At which biaxial strain in the (001) plane does Sr3Ge2As4 (P2_1/c) attain a density of 4.67 g/cm³, within 0.01 g/cm³? The question was addressed by a series of PET-MAD-S 1.6 calculations in UPET 0.3.1. Of all conceivable settings, runs are possible only at -2, -1, 0, +1 and +2 %.

An initial calculation at 0 % resulted in 4.73 g/cm³.

Because stretching a crystal usually lowers its density, a result that is too high indicates on which side the next setting lies. +1 % was therefore run, giving 4.68 g/cm³. The target of 4.67 g/cm³ is thereby met within the tolerance, and the search was stopped.